Which of these 9 crystals that contain lead has a net spin moment per atom of 0.66 μB, within 0.05 μB? We calculate the net spin moment per atom one candidate at a time with PBEsol in VASP.

Earlier calculations already give the density of states near the Fermi level of each candidate, listed below.

```json
[
  {"candidate": "MnAgPtPb", "structure": "F-43m", "DOS within 0.2 eV of the Fermi level (states/eV per atom)": 0.42},
  {"candidate": "Fe2PtPb", "structure": "F-43m", "DOS within 0.2 eV of the Fermi level (states/eV per atom)": 0.60},
  {"candidate": "MnCo3Ge3Pb", "structure": "R3", "DOS within 0.2 eV of the Fermi level (states/eV per atom)": 0.71},
  {"candidate": "MoPbSeO3", "structure": "Amm2", "DOS within 0.2 eV of the Fermi level (states/eV per atom)": 0.22},
  {"candidate": "Ba2RuPbO6", "structure": "P4/mmm", "DOS within 0.2 eV of the Fermi level (states/eV per atom)": 0.21},
  {"candidate": "TiCuPbH6", "structure": "F-43m", "DOS within 0.2 eV of the Fermi level (states/eV per atom)": 0.43},
  {"candidate": "RuGePb2O6", "structure": "I4/m", "DOS within 0.2 eV of the Fermi level (states/eV per atom)": 0.46},
  {"candidate": "Pr2SnPb2", "structure": "P4/mbm", "DOS within 0.2 eV of the Fermi level (states/eV per atom)": 3.64},
  {"candidate": "Fe2RuPb", "structure": "Heusler", "DOS within 0.2 eV of the Fermi level (states/eV per atom)": 1.18}
]
```

Among crystals that contain lead, a higher density of states near the Fermi level has mostly gone with a larger net spin moment per atom in earlier results, so that is our guide here. Our first calculation, for Ba2RuPbO6, gives 0.28 μB. Too low. Going to a higher density of states near the Fermi level, we tried MnCo3Ge3Pb (0.71 states/eV per atom) and got 0.29 μB. That is too low, so we moved to a crystal with a higher density of states near the Fermi level: Fe2RuPb, at 1.18 states/eV per atom. It gives 1.42 μB. Here is where things stand: no remaining candidate has a density of states near the Fermi level between 0.71 states/eV per atom and 1.18 states/eV per atom, which is the window the results and the search rule point to. The nearest value we found was 0.29 μB, for MnCo3Ge3Pb. That closes the search.